**Determination of the share of Se replaced by S at which InCuSe2 (I-42d) attains a prescribed density**

It is asked at which share of Se replaced by S the density of InCuSe2 (I-42d) reaches 5.426 g/cm³, within 0.050 g/cm³. The question is answered by calculations with HSE06 in the unnamed code. The settings open to calculation are restricted to 0, 25, 50, 75 and 100 %.

A value of 4.672 g/cm³ results from the first run, at 100 %. A value that is too low was obtained in the first run, which used the end point of the range of settings. The remaining settings all lie on one side of it, and 50 % is taken next. It gives 5.189 g/cm³.

If the last two runs are joined by a straight line, the target is reached at about 27 %. The nearest setting that can be used is 25 %, where the value is 5.412 g/cm³. With this result the target of 5.426 g/cm³ is reached within the tolerance, and the search is ended.

The following table records all of the runs described above, in chronological order.

```
share replaced (%)	density (g/cm³)
100	4.672
50	5.189
25	5.412
```